We look for the biaxial strain in the (001) plane at which WMoSe2S2 (Pm) has a mean nearest-neighbour distance of 2.475 Å, within 0.001 Å. The runs use rev-vdW-DF2 in VASP. The search is limited to 0, +1, +2 and +3 %. Runs at other settings are not possible.

A first calculation at +2 % returns 2.468 Å. The current value is too low, and stretching a crystal usually moves its atoms apart. We therefore try +3 % and get 2.475 Å. This lies within the tolerance of the target. The search took two runs.